We want to find the pressure at which LaIr3Si2 (P6/mmm) has a lattice parameter a of 5.5917 Å, give or take 0.0030 Å. To get there we run r2SCAN calculations in VASP. Keep in mind that runs are possible only at 0, 2.5, 5 and 7.5 GPa, and at no other setting.

A first run at 0 GPa gives 5.6390 Å. The value so far is too high. We know that pressure usually shortens the lattice parameters, so the next setting should be on the side this points to. That is 5 GPa, and it gives 5.5925 Å. That is within the tolerance of the target, so the search ends here.